Calculations with LDA in GPAW with local orbitals are used to find the strain along [001] under uniaxial stress for which AlGa2As2P (Imm2) attains a minimum direct gap of 0.949 eV, to within 0.010 eV. The calculations were carried out on structures that had already been relaxed with PBE. The settings considered here are restricted to -1.2, 0, +1.2 and +2.4 %.

A first calculation at 0 % gives 0.893 eV. The result falls short of the target. A second run, at +2.4 %, is needed to establish the direction, and it gives 0.753 eV. A linear estimate from the last two runs places the target near -1.0 %. The closest setting available is -1.2 %, and it yields 0.954 eV. With this value, the target of 0.949 eV is met within the tolerance, so the search was ended after three runs.

All runs described above are listed in the table below in the order in which they were performed.

```
strain (%)	minimum direct gap (eV)
0	0.893
2.4	0.753
-1.2	0.954
```